I sought the biaxial strain in its plane at which the film height of MnCdCl4 (single layer) reaches 2.69 Å within 0.01 Å, using PBEsol calculations in GPAW. Calculations can be carried out only at the following settings: 0, +1.2, +2.4 and +3.6 %.

The first run, at 0 %, gave 2.84 Å. Starting from an extreme setting gave a value that was too high. With every remaining setting on one side, +1.2 % was tried next, and the result was 2.79 Å.

The last two runs, joined by a straight line, point to about +3.6 %. At +3.6 %, the closest available setting, I obtained 2.69 Å. This lies within the tolerance around the target of 2.69 Å, so I ended the search after three runs.